# On the dependence of the density of SnC (P6_3mc) on strain along [11-20] under uniaxial stress

For SnC (P6_3mc), we seek the strain along [11-20] under uniaxial stress that brings the density to 6.71 g/cm³, allowing a deviation of 0.01 g/cm³. The values come from VASP calculations with r2SCAN. Calculations are available at -1.6, -0.8, 0, +0.8 and +1.6 % and at no other settings.

Starting at 0 % gives a value of 6.75 g/cm³.

With the current result too high, the next step follows from the fact that stretching a crystal usually lowers its density. That step is +0.8 %, and its value is 6.71 g/cm³. The target of 6.71 g/cm³ is thereby met within the tolerance, after two runs in all.